Calculations with r2SCAN in the unnamed code determine at which biaxial strain in the (0001) plane the Fermi velocity of ZrNbN2 (P-6m2) reaches 4.574 ×10⁵ m/s within 0.030 ×10⁵ m/s. Runs exist for -3, -1.5, 0, +1.5 and +3 % and for no other setting.

At 0 %, the first run yields 4.267 ×10⁵ m/s. The value is too low. Since a single run gives no direction, a second run follows at -3 %, giving 4.572 ×10⁵ m/s. This lies within tolerance, so the search stops after two runs.